Step by step: setting the Debye temperature of PbSe (rock salt) with the share of Se replaced by S

For PbSe (rock salt), we want to find the share of Se replaced by S at which the Debye temperature comes to 222.4 K, within 1.0 K. We answer this with calculations using PBE in Quantum ESPRESSO. The settings available to us are limited to 0, 25, 50, 75 and 100 %, so the search has to stay within these values.

As a starting point we choose 50 %, and the calculation gives 207.2 K.

This is too low. From one run alone we cannot tell which way to move, so a second run is made at 75 %. It gives 214.1 K.

We are closer now, though not yet there. Continuing the same way to 100 % gives 221.7 K.

We have reached 222.4 K within the tolerance, and the search ends here.